For Na2S (antifluorite), the ionisation energy depends on the thickness of a film with (110) faces. The aim is to find the setting that gives 4.791 eV within a tolerance of 0.006 eV, and LDA calculations in GPAW 26.7.0 are used for this. Only a limited set of settings is available for the calculations, namely 6.8, 11.3, 15.8 and 20.3 Å.

At 15.8 Å, the calculation yields 4.826 eV.
As the result lies too high and one run gives no direction, a second calculation is carried out at 20.3 Å. It yields 4.839 eV.
Since the previous step was in the wrong direction, 11.3 Å is tried next. The result is 4.793 eV.
This is within the tolerance, and the search is ended.